For CaMg2 (P6_3/mmc), the lattice parameter a depends on the share of Ca replaced by Sr. Runs with PBEsol in VASP are used to find where it equals 6.281 Å, within 0.010 Å. The available runs are limited to 0, 25, 50, 75 and 100 %.

The search starts at 0 %, where the value is 6.229 Å. With the first run at the edge of the range and its value too low, one side of the range is closed. The next run is at 50 %. Its value is 6.335 Å. A straight line through the last two runs reaches the target at about 25 %. The nearest available setting is 25 %, and it gives 6.282 Å. The result falls within the tolerance around the target. The search is complete after three runs.